We look for the biaxial strain in the (001) plane that brings the volume per atom of TaNbAl6 (P4/mmm) to 15.61 Å³ (tolerance 0.02 Å³), calculating with MACE-MPA-0 in MACE. Only the settings -1, -0.5, 0, +0.5 and +1 % are available for runs.

The search begins at 0 %, with a result of 15.36 Å³.

Stretching a crystal usually gives it more volume. With the value so far too low, the search continues at +1 %, which yields 15.61 Å³.

With 15.61 Å³ at +1 %, the target of 15.61 Å³ is reached after two runs.